Which share of Ni replaced by Pt brings the density of NiSe2 (CdI2 type) to 8.22 g/cm³? We accept anything within 0.10 g/cm³. To find out, we run rVV10 in the unnamed code. There are runs at 0, 33.3, 66.7 and 100 %. Those are the only settings we can use.

First try: 33.3 %. That gives 7.28 g/cm³.

This falls short. One run cannot show the direction, so we check 100 %. It gives 8.97 g/cm³.

Draw a straight line through the last two runs. It hits the target at about 70 %. The nearest setting we can use is 66.7 %, and it gives 8.17 g/cm³.

This is close enough to 8.22 g/cm³. We are done, after three runs.